We ask at which pressure the volume per atom of AuPd5Sn2 (Amm2) reaches 15.7 Å³, within 0.1 Å³, and answer with PBEsol calculations in VASP. Here the calculation accepts only a few settings, namely 0, 4, 8 and 12 GPa.

Our first setting is 0 GPa. It gives 16.1 Å³.

The value so far is too high. Since pressure lowers the volume per atom, we move to 4 GPa, which gives 15.7 Å³.

With this value inside the tolerance, the search is complete after two runs.